Looking through crystals that contain phosphorus for a set minimum direct gap

The task is to find, among 12 crystals that contain phosphorus, one with a minimum direct gap of 1.94 eV, give or take 0.06 eV. Each candidate is calculated in turn with r2SCAN+D3(BJ) in GPAW. The geometries used here were relaxed in advance with PBE. Each candidate comes with a known mean atomic mass:

\begin{tabular}{lrr}
\hline
candidate & structure & mean atomic mass (u) \\
\hline
Li4PH & I4\_1/a & 10.0 \\
AlIn5P6 & P3m1 & 65.6 \\
GaInAsP & Pmm2 & 72.6 \\
GaInP2 & P3m1 & 61.6 \\
AlInAsP & Pmm2 & 61.9 \\
In6AsP5 & P3m1 & 76.6 \\
In2AsP & P3m1 & 83.9 \\
Al4Ga4As3P5 & Cm & 47.9 \\
AlGaTlP3 & Imm2 & 65.7 \\
GaIn2As2P & I-4m2 & 80.0 \\
AlIn2As2P & I-4m2 & 72.9 \\
ZnGeP2 & I-42d & 50.0 \\
\hline
\end{tabular}

Earlier results for crystals that contain phosphorus show a pattern. Those with a higher mean atomic mass mostly have a smaller minimum direct gap. That helps steer the search. First up is AlIn5P6, with a result of 1.20 eV. The result falls short. We turn to a crystal with a lower mean atomic mass: ZnGeP2, at 50.0 u. Its result is 1.61 eV. This is below the target. A candidate with a lower mean atomic mass should help, and Al4Ga4As3P5 has one, at 47.9 u. Its result is 1.71 eV. That is too low, so the next candidate should have a lower mean atomic mass. The choice is Li4PH, whose mean atomic mass is 10.0 u. It gives 1.97 eV. That makes this crystal the answer. It took four runs to find it.